### A wanted shear modulus among crystals of space group Fmm2 that contain germanium

Here, 12 crystals of space group Fmm2 that contain germanium are candidates. One of them should have a shear modulus of 59 GPa, within 3 GPa. The candidates are calculated one by one with PET-OMat-S, using UPET 0.3.1.

Earlier calculations give the following values of volume per atom for the candidates.

| candidate | volume per atom (Å³) |
|---|---|
| Si3Ge2C3 | 13.4 |
| SiGe4Sn3C8 | 13.4 |
| Ti2V2SiGe3 | 15.1 |
| Cu2HgGeTe2S2 | 24.9 |
| Li6Zn2Ir6GeSn | 14.0 |
| Ti2V2Si3Ge | 14.4 |
| Fe2SiGe3 | 14.0 |
| Co2Ni2Si7Ge | 13.3 |
| Si4GeSn3 | 26.1 |
| Si2Ge3Sn3 | 27.4 |
| W2MoSi4Ge2 | 14.2 |
| Si3Ge | 22.3 |

It has been found for crystals of space group Fmm2 that contain germanium that, where the volume per atom is larger, the shear modulus is mostly lower. This guides the search.

The search begins with W2MoSi4Ge2. It gives 144 GPa. Too high a value is found. Next comes Si4GeSn3, whose volume per atom is larger, at 26.1 Å³. The result is 35 GPa. A linear estimate points to a volume per atom of about 23.5 Å³. Among the remaining crystals, Si3Ge is closest (22.3 Å³). For it, 37 GPa is found. The value is too low. The next candidate, Ti2V2SiGe3, has a smaller volume per atom (15.1 Å³). For it, 59 GPa is obtained. This is the crystal that was looked for, and the search ends.